We look for a crystal with a surface energy of 0.286 J/m², within 0.050 J/m², among 11 films with (001) faces that contain tin. Each candidate is calculated separately with PBE, using GPAW.

The table below gives the mean nearest-neighbour distance of each candidate, taken from earlier calculations.

| candidate | crystal structure | film | mean nearest-neighbour distance (Å) |
|---|---|---|---|
| Ga2Ni3Sn2(001) | C2/m | 9.8 Å | 2.46 |
| Ge3Sn4(001) | C2/m | 12.3 Å | 2.87 |
| CuAuSn2(001) | Pnnm | 8.8 Å | 2.71 |
| CdSnO3(001) | Pnma | 11.1 Å | 2.11 |
| AuSn4(001) | Ccce | 10.0 Å | 2.82 |
| BaAg2SnS4(001) | I222 | 12.5 Å | 2.54 |
| HfSnO4(001) | P2/c | 10.6 Å | 2.07 |
| SnS2(001) | Fd-3m | 5.3 Å | 2.49 |
| Si2SnO6(001) | C2/c | 10.2 Å | 1.70 |
| SnO2(001) | rutile | 8.1 Å | 2.02 |
| NiCu2Sn(001) | Cmcm | 8.6 Å | 2.60 |

The search is guided by a trend seen in earlier results for films with (001) faces that contain tin, where a larger mean nearest-neighbour distance mostly comes with a lower surface energy.

For BaAg2SnS4(001), the first candidate, the result is 0.214 J/m². The value is below the target. The next candidate therefore has a smaller mean nearest-neighbour distance: SnS2(001), at 2.49 Å, gives 0.283 J/m². This crystal is therefore the one that was looked for, and the search ends here.